# Search over biaxial strain in the (001) plane for a target band gap in Sr2WO5 (Pnma)

At which biaxial strain in the (001) plane does Sr2WO5 (Pnma) attain a band gap of 2.881 eV, within 0.004 eV? The question was addressed by a series of PBE calculations in VASP. Only the settings 0, +1, +2 and +3 % can be used for the runs.

The search was started at +1 %, where a value of 2.844 eV was obtained.

A value below the target was obtained, and one run alone gives no direction, so 0 % was tried next, with the result 2.837 eV.

The step was in the wrong direction. A run at +3 %, on the other side, resulted in 2.920 eV.

A straight line through the last two runs reaches the target at about +1.6 %. The nearest available setting, +2 %, gave 2.882 eV.

This is within the tolerance of the target, and the search was ended after four runs.